# Exercise: choosing from crystals that contain indium by Debye temperature

Using PBEsol in the unnamed code, we calculated the Debye temperature of one candidate at a time, looking among 14 crystals that contain indium for a value of 251 K within 10 K.

Each candidate's mean nearest-neighbour distance had been calculated earlier. The values were as follows.

| candidate | mean nearest-neighbour distance (Å) |
|---|---|
| GaIn2As2P (I-4m2) | 2.51 |
| LuGa2InO6 (P-3m1) | 1.99 |
| Al2InAs2P (P3m1) | 2.44 |
| InAu2Pd (P4/mmm) | 2.86 |
| In2Co6CN (Fm-3m) | 2.05 |
| ScAlInBP4 (Cm) | 2.21 |
| Al2GaInS6 (R3) | 2.40 |
| Al2GaInSb4 (P-4m2) | 2.68 |
| LiInTe2 (I-42d) | 2.74 |
| AlGa2In3As6 (P3m1) | 2.51 |
| MgIn4HgS8 (F-43m) | 2.53 |
| KInS2 (I4/mcm) | 2.70 |
| In2Co (I4/mcm) | 2.65 |
| InCuSeS (C2) | 2.38 |

The choice was guided by earlier results for crystals that contain indium: among them, a larger mean nearest-neighbour distance mostly came with a lower Debye temperature.

The first candidate was Al2GaInS6, whose Debye temperature came out as 416 K. Since the last result was too high, a candidate with a larger mean nearest-neighbour distance was taken. For InAu2Pd (2.86 Å), 186 K was obtained. Treating the last two results as lying on a straight line suggested a mean nearest-neighbour distance of about 2.73 Å, so LiInTe2, with 2.74 Å, was calculated next, yielding 153 K. Against expectation, LiInTe2 took the result further from the target. This showed that more than mean nearest-neighbour distance was involved, and the search continued. Since the value was below the target, the search moved to a smaller mean nearest-neighbour distance with GaIn2As2P, at 2.51 Å, which gave 281 K. From the last two results, a linear estimate gave a mean nearest-neighbour distance of about 2.56 Å. Of those not yet calculated, MgIn4HgS8 was nearest at 2.53 Å. It gave 256 K. This crystal met the target within the tolerance, and the search ended after five runs.